# Finding a crystal with a given band gap among crystals that contain indium

We look for a crystal with a band gap of 0.91 eV, within 0.05 eV, among 9 crystals that contain indium. Each candidate is calculated separately with r2SCAN, using GPAW. Previous calculations supply the formation energy of all candidates, as shown in the table below.

| candidate | structure | formation energy (eV/atom) |
|---|---|---|
| YInCu2 | Heusler | -0.39 |
| In2BSbAs2 | I-4m2 | 0.13 |
| Al3GaIn2SbAs5 | Cm | -0.45 |
| Al4In2Sb3As3 | Cm | -0.38 |
| In2SnF6 | Fm-3m | -2.30 |
| AlGaInSb3 | P1 | -0.24 |
| GaInS3 | P6_3/mmc | -0.67 |
| Al2Ga2InAs5 | Cm | -0.51 |
| In6Sb2P3N | P3m1 | -0.11 |

The search is guided by a trend seen in earlier results for crystals that contain indium, where a higher formation energy mostly comes with a smaller band gap.

The first candidate is YInCu2, and its band gap comes out as 0.00 eV.

Since the last result is too low, GaInS3 is chosen next for its lower formation energy of -0.67 eV/atom. The calculation gives 0.31 eV.

As the result falls short of the target, we turn to a crystal with a lower formation energy, namely In2SnF6 (-2.30 eV/atom), which yields 3.51 eV.

The closest that any computed crystal came was 0.31 eV, for GaInS3. The earlier results and the search rule suggest that a crystal meeting the target of 0.91 eV would have a formation energy between -2.30 eV/atom and -0.67 eV/atom. As no untried candidate lies between these two values, the search ends at this point with no crystal found.